### Finding the pressure at which LaCdCuAu (F-43m) reaches a target change in volume per atom

Which pressure gives LaCdCuAu (F-43m) a change in volume per atom of -2.567 %, within 0.300 %? Runs with SevenNet-l3i5 in SevenNet are carried out until this is settled. Each run must use one of the following settings: 2, 4, 6 and 8 GPa.

We begin at 6 GPa and obtain -6.878 %. This lies below the target. A second run at 2 GPa is needed to establish the direction, and it gives -2.674 %. With this value the target of -2.567 % is met within the tolerance, and the search is finished.